Among 8 crystals of four elements, one with a net spin moment per atom of 0.15 μB is wanted, to within 0.02 μB. The net spin moment per atom is obtained for each candidate in turn with PBE, using PySCF 2.15.1. The structures used had previously been relaxed with PBEsol. Previous calculations give the density of states near the Fermi level for each of the candidates. These values are set out in the table that follows.

```
candidate,DOS within 0.2 eV of the Fermi level (states/eV per atom)
SrFeCO2 (P4/mmm),0.320
La2AlRuO6 (P4/mmm),0.329
Pr2CN2O2 (P-3m1),1.253
Sr2VSbO6 (P4/mmm),0.240
Ti4WCN4 (P3m1),0.582
MnCoRuSi (F-43m),0.491
SrFeSiO2 (P4/mmm),0.481
Sr2VBiO6 (P4/mmm),0.166
```

In earlier results for crystals of four elements, a larger net spin moment per atom was mostly found where the density of states near the Fermi level was higher. This relation, limited to crystals of four elements, is used to select candidates.

First, MnCoRuSi is calculated, giving a net spin moment per atom of 1.00 μB.

The value is too high. A crystal with a lower density of states near the Fermi level is taken next, Sr2VBiO6 (0.166 states/eV per atom), and gives 0.09 μB.

The last two results, taken on a straight line, point to a density of states near the Fermi level of about 0.187 states/eV per atom. Of those still untried, Sr2VSbO6 (0.240 states/eV per atom) lies closest, and it gives 0.15 μB.

Being within the tolerance, this crystal satisfies the search, and no further candidates are examined.